Finding the biaxial strain in the (001) plane that gives BiFeO3 (P4mm) a chosen volume per atom

We want to find the biaxial strain in the (001) plane at which BiFeO3 (P4mm) has a volume per atom of 13.17 Å³, with a tolerance of 0.01 Å³. To do this, we run rev-vdW-DF2 calculations in VASP at several settings. Runs were not possible at arbitrary settings. We could use -0.8, 0, +0.8 and +1.6 % and no others.

Our first calculation is at 0 %. The result is 13.11 Å³. The result so far is too low. Since stretching a crystal usually gives it more volume, the next setting should lie on the side that corrects this, so we ran +1.6 %, which gave 13.23 Å³. The last two runs define a straight line, and it meets the target at about +0.80 %. Since +0.8 % is the nearest setting we can use, we run there and find 13.18 Å³. This meets the target within the tolerance, and the search stops here. All together, three runs were made.

Here are the same runs again as a table, in the order in which they were made.

| strain (%) | volume per atom (Å³) |
|---|---|
| 0 | 13.11 |
| 1.6 | 13.23 |
| 0.8 | 13.18 |